Search among crystals with the half-Heusler structure for a specified shear modulus

Which of 11 crystals with the half-Heusler structure has a shear modulus of 95.63 GPa, within 4.00 GPa, was determined by calculating the shear modulus of the candidates one by one with PBEsol in GPAW.

Below, the volume per atom known from earlier calculations is tabulated for each of the candidates.

| candidate | volume per atom (Å³) |
|---|---|
| LiHgAs | 20.697 |
| ZnCuAs | 16.396 |
| HfNiSn | 18.360 |
| LuZnSn | 22.058 |
| ZrPtGe | 19.179 |
| VCoSi | 12.945 |
| LuNiP | 16.183 |
| LuHgSn | 25.950 |
| NbCoSi | 14.448 |
| YNiSb | 20.473 |
| LuCdSn | 25.438 |

The choice of the next candidate was based on earlier results for crystals with the half-Heusler structure, according to which a larger volume per atom is mostly accompanied by a lower shear modulus.

For NbCoSi, the first candidate, the shear modulus was calculated as 115.38 GPa. This result is too high, so a crystal with a larger volume per atom was chosen next: ZnCuAs, whose volume per atom is 16.396 Å³. It gave 14.83 GPa. A straight line through the last two results put the target at a volume per atom of about 14.831 Å³. Of the candidates left, LuNiP came nearest, at 16.183 Å³, and gave 55.89 GPa. The search did not yield the wanted crystal. According to the rule followed and the results collected, its volume per atom should lie between 14.448 Å³ and 16.183 Å³. No candidate that remains untried has a volume per atom in this interval. The closest result was obtained for NbCoSi, for which 115.38 GPa was computed.